## Setting the density of ZrGe2SnO6 (R3m) by varying the biaxial strain in the (10-10) plane

The density of ZrGe2SnO6 (R3m) depends on the biaxial strain in the (10-10) plane. Runs with PBEsol in GPAW are used to find where it comes to 5.46 g/cm³, within 0.01 g/cm³. Runs can only be done at -1, 0, +1 and +2 %. Nothing in between is available.

The first run, at +1 %, gives 5.34 g/cm³.

The value so far is too low. Since stretching a crystal usually lowers its density, the next run moves to 0 %, which gives 5.40 g/cm³.

Joining the last two results by a straight line gives about −1.0 % for the target. At −1 %, the nearest setting, the result is 5.46 g/cm³.

This lies within the tolerance, and the search ends.